# A screen of crystals that contain antimony for a given minimum direct gap

We look for a minimum direct gap of 2.263 eV, within 0.060 eV, among 11 crystals that contain antimony. Each candidate is calculated separately. The method is PBEsol, the program Elk 10.4.9. The crystal structures were relaxed beforehand with PBE. The mean atomic mass is already known for every candidate. The table lists it.

```
candidate         mean atomic mass (u)
Li3Sb (Fm-3m)                    35.65
KMgSb (P4/nmm)                   61.72
AlBSbAs (P3m1)                   58.62
Al2SbP (R3m)                     51.67
Cs3Sb (Fm-3m)                   130.12
Li3Sb (P6_3/mmc)                 35.65
GaAlSb2 (P-4m2)                  85.06
Al3SbAs2 (P3m1)                  58.76
InAlSb2 (P-4m2)                  96.33
SbF3 (ReO3 type)                 44.69
Al2GaSb3 (P3m1)                  81.49
```

For crystals that contain antimony, earlier results link mean atomic mass and minimum direct gap. Where the mean atomic mass is higher, the minimum direct gap is mostly smaller. This helps us pick candidates. The search begins with KMgSb, which gives 1.193 eV. This lies below the target. So we move to a lower mean atomic mass. Li3Sb (Fm-3m) has 35.65 u and gives 2.258 eV. This is the crystal we want. It took two runs to find it.